Finding the pressure that gives Hf3Si3N8 (Imm2) a chosen mean nearest-neighbour distance

Using VASP 6.6.1 with r2SCAN, we search for the pressure at which Hf3Si3N8 (Imm2) reaches a mean nearest-neighbour distance of 1.859 Å, within 0.001 Å. Calculations are available only at the following settings: 0, 4, 8 and 16 GPa.

The first run, at 0 GPa, gives 1.866 Å. The value so far is too high. Since pressure usually brings the atoms closer together, the next setting should lie on the side this indicates, so we try 8 GPa. It gives 1.851 Å.

Taking the last two runs and joining them with a straight line, we expect the target at roughly 3.7 GPa. The closest available setting, 4 GPa, gives 1.858 Å. This is within the tolerance of the target, so the search ends here.